Using r2SCAN in VASP 6.6.1, we calculate the minimum direct gap of 10 crystals of space group Cm one by one until one reaches 1.18 eV, within 0.10 eV. For each candidate, the volume per atom is already known from previous calculations:

```
candidate   volume per atom (Å³)
Sc2HfGeO7                 13.518
CaZrO3                    13.085
Sc2Cd3SnO8                13.959
MgZnTe2                   31.124
Al8AsP7                   20.764
AlIn4SbAs4                28.576
In5As2P3                  26.803
Al4GaB3P8                 17.009
ZnCd5Se5S                 27.223
GeSnC2                    13.877
```

For crystals of space group Cm, previous results suggest a simple guide: where the volume per atom is larger, the minimum direct gap is mostly smaller. The candidates are picked with this in mind. We begin with GeSnC2. Its minimum direct gap comes out as 2.17 eV. Since the result lies above the target, we turn to a crystal with a larger volume per atom. This is Al4GaB3P8, at 17.009 Å³, and it gives 1.21 eV. This crystal is the one that was looked for, so the search ends here.